# The biaxial strain in the (0001) plane that gives Pb2SeS (R-3m) a chosen volume per atom

Task: find the biaxial strain in the (0001) plane at which the volume per atom of Pb2SeS (R-3m) reaches 27.945 Å³, within 0.030 Å³. Calculations with PET-MAD-S 1.6 in UPET answer this. Runs are possible only at -1.5, -0.75, 0, +0.75 and +1.5 %.

A first calculation at 0 % returns 28.133 Å³. So far the result is too high, and stretching a crystal usually gives it more volume. That points to -1.5 %, which gives 27.780 Å³.

Drawing a straight line through the last two results puts the target at about -0.80 %. The run at -0.75 %, the nearest setting, gives 27.960 Å³. Close enough to 27.945 Å³. The search stops after three runs.